The aim is to find which of 9 crystals that contain oxygen has a density of 5.6 g/cm³, within 0.2 g/cm³. The density is calculated for one candidate at a time, with PET-OMat-S in UPET. Each candidate's mean atomic mass is already available. The values are given below.

\begin{tabular}{lrr}
\hline
candidate & structure & mean atomic mass (u) \\
\hline
Sr2MnTeO6 & C2/m & 45 \\
GeSnO4 & F-43m & 43 \\
Ba3SrNb2O9 & P-3m1 & 55 \\
TaAgO3 & cubic perovskite & 67 \\
TaNb2CO2 & Cm & 68 \\
TaPO5 & C2/c & 42 \\
Li2O & antifluorite & 10 \\
TiCo2WO8 & Amm2 & 40 \\
Ti3NbO8 & P2/m & 30 \\
\hline
\end{tabular}

Within crystals that contain oxygen, earlier results show a trend. Those whose mean atomic mass is higher mostly have a density that is higher. This trend guides which candidate is taken next.

The first candidate is TaPO5. Its density comes out as 5.2 g/cm³.

Since the result is too low, Sr2MnTeO6 is chosen next for its higher mean atomic mass of 45 u. It yields 5.6 g/cm³.

With this result, the target of 5.6 g/cm³ is met within the tolerance. The crystal sought has thus been found.